The aim is to identify the share of Pt replaced by Co for which the formation energy of FeNi2Pt (Pm) equals -0.067 eV/atom to within 0.008 eV/atom. This is addressed by calculations with VASP at the r2SCAN level. Runs are possible at 0, 33.3, 66.7 and 100 % only, and no other settings were considered.

The first calculation, at 66.7 %, gives -0.092 eV/atom. This value is too low. Since a single run does not show in which direction the setting must be changed, a second calculation is performed at 33.3 %, which gives -0.141 eV/atom. Since the previous step was in the wrong direction, a run on the other side is made at 100 %, yielding -0.053 eV/atom. The search was ended without a match. Although -0.067 eV/atom lies between the results of 66.7 % and 100 %, adjacent in the set of available settings, both deviate by more than the tolerance. The nearest value, -0.053 eV/atom, was obtained with 100 %, and interpolation places the target at about 88 %.